The task is to find the pressure at which SiO2 (P3_121) has a lattice parameter c of 5.24 Å, within 0.01 Å. I use PBE calculations in VASP for it. I can run the calculations at 0, 3, 6 and 12 GPa and at no other settings.

At 6 GPa, the first run comes out at 5.33 Å.
The value so far is too high. Since pressure usually shortens the lattice parameters, I move to 12 GPa, which gives 5.24 Å.
That result is close enough to 5.24 Å, and the search ends after two runs.